My aim was to find the biaxial strain in its plane for which the film height of PtSnSe4 (single layer) comes to 2.936 Å with an accuracy of 0.007 Å. I did this with PBEsol in VASP 6.6.1. My calculations are limited to the settings -2, -1, 0, +1 and +2 %.

The first calculation was at 0 %, and the result was 3.001 Å. Since the result was too high and a single run did not show the direction, I ran a second calculation at -1 %, which gave 3.034 Å.

A straight line through the last two runs reaches the target at about +2.0 %. The nearest setting I could use was +2 %, and it gave 2.934 Å. Since this lies within the tolerance, I took it as the final result and stopped.